The aim is to determine the biaxial strain in the (11-20) plane for which LaCuO2 (R-3m) attains a volume per atom of 17.49 Å³, within a tolerance of 0.06 Å³. The calculations are carried out in the unnamed plane-wave code with HSE06. Calculations are available only at the following settings: -3, -1.5, 0, +1.5 and +3 %.

The initial setting is 0 %, and the corresponding result is 18.08 Å³. So far the result is too high. It is known that stretching a crystal usually gives it more volume. The search therefore moves to −1.5 %, which yields 17.77 Å³.

The straight line defined by the last two runs meets the target at approximately −2.9 %. The next run is therefore made at −3 %, the nearest available setting, giving 17.48 Å³. With this result inside the tolerance, the search is complete after three runs.

Each of the preceding runs appears below, listed in the order of calculation.

```
strain (%)  volume per atom (Å³)
0                          18.08
−1.5                       17.77
−3                         17.48
```